Which of 11 crystals of space group P3m1 has a volume per atom of 9.31 Å³, within 0.30 Å³? The volume per atom is calculated with PBE+D3(BJ) in GPAW, one candidate at a time.

Candidates listed with their known mean atomic mass:

| candidate | mean atomic mass (u) |
|---|---|
| Sn4TeSe4S3 | 85 |
| NbW3Se2S6 | 83 |
| Mo4Te4Se3S | 97 |
| AuBiS2 | 118 |
| HfMoTeS3 | 83 |
| VPtSe3S | 86 |
| TaSbI | 143 |
| ZnBeO2 | 27 |
| Ga4Te3S | 87 |
| Zr4HfSe5S5 | 73 |
| ZrSnS4 | 56 |

The candidates are crystals of space group P3m1. Earlier results for crystals of space group P3m1 indicate that a higher mean atomic mass mostly comes with a larger volume per atom, and this guides which candidate is tried.

The search begins with TaSbI, whose volume per atom comes out at 25.72 Å³. The next candidate, ZrSnS4, has a lower mean atomic mass of 56 u and gives 22.25 Å³. This is too high, so a crystal with a lower mean atomic mass is next: ZnBeO2, with 27 u. It gives 9.36 Å³. The value lies within the tolerance, so this crystal is the answer to the search.